Using SIESTA and vdW-DF-cx, we sought the pressure at which the lattice parameter c of CdSnO2 (P4mm) comes to 13.7028 Å, with a tolerance of 0.0200 Å. Runs are available only at 0, 1, 2 and 3 GPa.

A first calculation at 0 GPa yields 13.7655 Å. 1 GPa is run next, because the value is too high and pressure usually shortens the lattice parameters. It gives 13.6667 Å. Neither 0 GPa nor 1 GPa, which are neighbours among the available settings, gives a result within tolerance, although 13.7028 Å lies between the two. The nearest result is 13.6667 Å, from 1 GPa. Interpolating linearly gives about 0.6 GPa.